Search over pressure for a target volume per atom in Mg2CdSn5O8 (Pm)

Calculations with PBE+D3(BJ) in VASP 6.6.1 were run to find the pressure that brings the volume per atom of Mg2CdSn5O8 (Pm) to 15.91 Å³, within 0.10 Å³. Only the following settings are available for the runs: 0, 2, 4 and 6 GPa.

The search begins at 0 GPa, which gives 17.10 Å³. Because pressure lowers the volume per atom, a value that is too high calls for a move toward 4 GPa. The run there gives 15.58 Å³. The target lies between the results at 0 GPa and 4 GPa, so the next run is at 2 GPa, between them. It gives 16.22 Å³. No setting reaches the target. The results for the neighbouring settings 2 GPa and 4 GPa lie on either side of 15.91 Å³, but neither is within the tolerance. Closest is 2 GPa, at 16.22 Å³. A straight line between the two results crosses 15.91 Å³ at about 3.0 GPa.